Which of 16 films that contain lutetium has a density of states near the Fermi level of 0.406 states/eV per atom, within 0.060 states/eV per atom? We calculate the density of states near the Fermi level one candidate at a time with PBEsol in the unnamed code.

Earlier calculations give the following values of mean nearest-neighbour distance for the candidates:

\begin{tabular}{lrrr}
\hline
candidate & crystal structure & film & mean nearest-neighbour distance (Å) \\
\hline
LuC2(100) & I4/mmm & 7.0 Å & 1.66 \\
LuYS2(001) & – & 11 Å, Y at the surface & 2.67 \\
ThLuAl6(11-20) & P-6m2 & 15.7 Å & 2.81 \\
La2Lu3Sc(11-20) & – & 11 Å, Sc at the surface & 3.34 \\
LuScSb(101) & – & 7 Å, Lu at the surface & 2.95 \\
LuNi4P2(001) & P4\_2/mnm & 8.9 Å & 2.29 \\
LaLuSe2(110) & – & 8 Å, Lu at the surface & 2.84 \\
LuS(001) & – & 11 Å, Lu at the surface & 2.62 \\
LuZr(010) & Cm & 4.9 Å & 3.03 \\
LaLu(11-20) & – & 11 Å, La at the surface & 3.40 \\
Lu2AlGaB8(010) & Amm2 & 4.6 Å & 1.94 \\
CaLa2Lu3(11-20) & – & 11 Å, Ca at the surface & 3.34 \\
LuScS2(001) & – & 11 Å, Sc at the surface & 2.57 \\
Lu3Y2(0001) & – & 13 Å, Y at the surface & 3.35 \\
La2Lu3(0001) & – & 13 Å, La at the surface & 3.38 \\
Ba2LuCu3O6(101) & P4/mmm & 10.9 Å & 2.02 \\
\hline
\end{tabular}

Among films that contain lutetium, a larger mean nearest-neighbour distance has mostly gone with a higher density of states near the Fermi level in earlier results, and this guides which candidate we try.

First up is La2Lu3(0001), which gives 1.796 states/eV per atom. The value is above the target. A smaller mean nearest-neighbour distance is therefore sought, and LuNi4P2(001) (2.29 Å) is calculated next, giving 0.734 states/eV per atom. From the last two results, a linear estimate places the target at a mean nearest-neighbour distance of about 1.95 Å. Among the candidates left, Lu2AlGaB8(010) with 1.94 Å is nearest. It gives 0.383 states/eV per atom. The result is close enough to 0.406 states/eV per atom, so we have found the crystal we were after.